**Tuning the volume per atom of Ga2InSbAs2 (P3m1) by strain along [1-100] under uniaxial stress**

Which strain along [1-100] under uniaxial stress gives Ga2InSbAs2 (P3m1) a volume per atom of 27.66 Å³, within 0.03 Å³? Runs with PBE+D3(BJ) in SIESTA 5.4.2 are used to find it. Runs are available only at -2.4, -1.2, 0, +1.2 and +2.4 %.

The first setting is 0 %. It gives 27.37 Å³. So far the result is too low. Because stretching a crystal usually gives it more volume, the search moved to +1.2 %. That run gave 27.53 Å³.

A straight line through the last two runs reaches the target at about +2.2 %. The nearest available setting is +2.4 %. It gives 27.67 Å³. This is within the tolerance of the target, so the search stops.